Crystals that contain aluminium: locating a crystal with a prescribed minimum direct gap

From 13 crystals that contain aluminium, a crystal with a minimum direct gap of 3.6 eV, within 0.2 eV, was sought. Each candidate was calculated individually with rSCAN in VASP. Structural relaxation had been carried out beforehand with r2SCAN, and those structures were used without change.

The search was guided by the known mean atomic mass of each candidate, given in the table below.

```
candidate	structure	mean atomic mass (u)
AlGa2InAs4	Cm	72.6
Al4CO4	Cmc2_1	20.4
AlBiO3	P-3m1	56.8
AlGa3Sb4	P3m1	90.4
LuNb2AlO8	Cm	43.0
Al4GeO8	C2/m	23.7
AlInAg2Te4	I-4	108.5
Al3Ga3AsP5	P3m1	43.3
AlInAsP	R3m	61.9
ScAlBN3	P3m1	20.8
Al3Ga2Sb5	Imm2	82.9
AlCd2AgSe4	I-42m	84.4
AlGaIn2S4	I-42m	56.8
```

Earlier results for crystals that contain aluminium had shown a tendency for those with a higher mean atomic mass to have a smaller minimum direct gap, and the search made use of this.

The first candidate was AlCd2AgSe4, for which the minimum direct gap came out as 1.3 eV. The value was below the target. A crystal with a lower mean atomic mass, Al3Ga3AsP5 at 43.3 u, was calculated next and yielded 1.8 eV. Since the value fell short of the target, the next candidate had a lower mean atomic mass. This was Al4CO4 (20.4 u), which gave 4.5 eV. The straight line through the previous two results reached the target at a mean atomic mass of about 28.0 u. Among those left, Al4GeO8 was nearest, at 23.7 u, and its result was 4.8 eV. The result of Al4GeO8 did not follow the expected trend and moved away from the target. This indicated that the mean atomic mass did not account for everything, and the search proceeded. The next candidate, LuNb2AlO8, was chosen for its higher mean atomic mass of 43.0 u, because the previous value was too high. It gave 3.7 eV. With this result, the crystal that was looked for had been found.